## Search over share of Sn replaced by C for a target volume per atom of Si2Sn (I4_1/amd)

The share of Sn replaced by C is sought at which the volume per atom of Si2Sn (I4_1/amd) comes to 13.144 Å³, to within 0.600 Å³. Runs use PBEsol with VASP. The answer is limited to the computed settings, which are 0, 25, 50, 75 and 100 %.

The search begins at 25 % with a result of 20.788 Å³. Since the result exceeds the target and a single run cannot show the direction, 50 % is tried next. The result is 17.772 Å³. A straight line through the last two runs reaches the target at about 88 %. The nearest available setting, 100 %, gives 12.881 Å³. With this run the target of 13.144 Å³ is reached within the tolerance, after three runs in all.